Our question concerns ZrN (rock salt): for which pressure is its change in volume per atom equal to -1.8 %, within a tolerance of 0.1 %? We answer it by calculation, using the unnamed code with r2SCAN. The available settings are limited to 2.5, 5, 7.5 and 10 GPa, and the answer must be sought among these.

Our starting point is 2.5 GPa, which gives -0.9 %. Since the first run sat at the edge of the available settings and its value was too high, the remaining settings all lie on one side. Of these, 7.5 GPa is tried next and gives -2.7 %. A linear estimate from the last two runs places the target near 5.0 GPa. The closest setting we can use is 5 GPa, and there the result is -1.8 %. With this result the target is met within the tolerance. In total the search required three runs.